Calculations with PBE in ABINIT determine the strain along [010] under uniaxial stress at which the uniaxial stress of Si6GeSn (Amm2) comes to 1.96 GPa, within 0.20 GPa. The accessible settings are limited to -1.6, -0.8, +0.8 and +1.6 %.

A first run at −0.8 % yields −1.09 GPa. So far the value is too low, and more stretching needs more tensile stress. This points to +0.8 %, which gives 1.05 GPa.

By a straight line through the last two results, the target lies at about +1.48 %. Run at the nearest setting, +1.6 %: 2.06 GPa. The result is within the tolerance, so the search stops here, after three runs.